### Comparing crystals that contain lead against a target effective electron mass

Which of 11 crystals that contain lead has an effective electron mass of 0.314 mₑ, within 0.030 mₑ? The effective electron mass is calculated for one candidate at a time, with PBE in Quantum ESPRESSO 7.5.

For each candidate, the band gap is already available from earlier calculations.

| candidate | band gap (eV) |
|---|---|
| SiPbC2 (P6_3mc) | 0.4 |
| ZnPb3Te3Se (R3m) | 0.6 |
| KPb2PCl2 (P-6m2) | 0.4 |
| Hg5PbS6 (Pm) | 0.3 |
| Ba4SnPbO8 (P2/m) | 1.4 |
| Ta2Pb2O7 (Fd-3m) | 1.7 |
| HfAl2PbO6 (Imm2) | 3.1 |
| Pb2SbBr (P3m1) | 0.4 |
| Sc2SnPbO6 (R3) | 2.3 |
| W2Pb6Br3ClO10 (Amm2) | 2.5 |
| PbCl2 (fluorite) | 3.4 |

Among crystals that contain lead, a larger band gap mostly goes with a larger effective electron mass, according to earlier results. The search uses this to choose the next candidate. The first candidate is W2Pb6Br3ClO10, and its effective electron mass comes out as 1.605 mₑ. Too high. A smaller band gap should help, so Hg5PbS6 (0.3 eV) comes next and yields 0.218 mₑ. The result lies below the target. The next candidate therefore has a larger band gap: ZnPb3Te3Se, at 0.6 eV, which gives 0.531 mₑ. To bring the value down, the search moves to a smaller band gap. With 0.4 eV, SiPbC2 is chosen, and it gives 0.298 mₑ. That matches the target of 0.314 mₑ, so this is the crystal that was sought.